### Target Debye temperature in crystals of the Cu3Au type that contain zinc: candidate search

The question is which of 12 crystals of the Cu3Au type that contain zinc reaches a Debye temperature of 300 K within 10 K. Calculations with PBEsol in VASP 6.6.1 address one candidate at a time.

Candidates, with mean atomic mass as already known:

```
candidate  mean atomic mass (u)
ZrZn3                      71.8
VZn3                       61.8
Zn3Ni                      63.7
ZnAg3                      97.2
TiZn3                      61.0
HfZn3                      93.7
NbZn3                      72.3
ZnAu3                     164.1
ZnNi3                      60.4
Zn3Au                      98.3
NaZn3                      54.8
Zn3Pb                     100.8
```

Guide for the choice: in earlier results on crystals of the Cu3Au type that contain zinc, those with a higher mean atomic mass mostly had a lower Debye temperature.

Starting with ZnAu3, the calculation gives 153 K. The value is too low. Zn3Au, with a lower mean atomic mass of 98.3 u, comes next and gives 206 K. Below target. ZrZn3, whose mean atomic mass is lower at 71.8 u, gives 349 K. The last two results, joined by a straight line, place the target near a mean atomic mass of 80.9 u. NbZn3, with 72.3 u, is closest of those left. Result: 426 K. The value for NbZn3 departs from the target, against expectation from mean atomic mass. Other factors matter. The search continues. A candidate with a higher mean atomic mass should bring the value down. The next one is ZnAg3, whose mean atomic mass is 97.2 u, and it gives 244 K. Linear estimate: target at mean atomic mass ≈ 89.5 u. The closest remaining candidate, HfZn3 at 93.7 u, gives 296 K. With a target of 300 K, this crystal meets the criterion, and no further crystals are needed.